For Si6SnC (P-42m), the biaxial strain in the (001) plane giving a mean nearest-neighbour distance of 2.197 Å within 0.001 Å is sought by calculation (GFN1-xTB, tblite). Only the following settings are open for runs: -1.5, -1, -0.5 and 0 %.

Starting at 0 %, the result is 2.206 Å. So far the value is too high. The next run uses −0.5 %, chosen because stretching a crystal usually moves its atoms apart. It gives 2.203 Å. A straight line through the last two runs reaches the target at about −1.50 %. Nearest available setting −1.5 %: 2.196 Å. The target was 2.197 Å, and this result is within tolerance. Done.

Each of the runs above appears in the following table, earliest first.

```
strain (%)  mean nearest-neighbour distance (Å)
0                                         2.206
−0.5                                      2.203
−1.5                                      2.196
```